The question considered here is the biaxial strain in the (0001) plane at which LaYAl2O6 (R32) attains an in-plane stress of 3.280 GPa, with a tolerance of 0.700 GPa. Calculations with MACE-MPA-0+D3(BJ), carried out in MACE, are used to answer it. Calculations are available only at -1.5, -0.75, +0.75 and +1.5 %.

The search begins at +1.5 %, where the result is 6.608 GPa.

Because more stretching needs more tensile stress, a value that is too high points to +0.75 % as the next setting. This run gives 3.368 GPa.

The result meets the target of 3.280 GPa within the tolerance, so the search stops after two runs.